Using VASP 6.6.1 with rVV10, we search for the biaxial strain in the (0001) plane at which the mean nearest-neighbour distance of TiMoTe4 (P-6m2) equals 2.795 Å to within 0.001 Å. Keep in mind that runs are possible at -1.2, 0, +1.2 and +2.4 % and at no other settings.

We start with −1.2 % and obtain 2.786 Å. The result is too low. Physics helps with the next choice here: stretching a crystal usually moves its atoms apart. Following this, we move to 0 %, which gives 2.795 Å. The result is within the tolerance of the target value, so no further runs are needed. In total the search took two runs.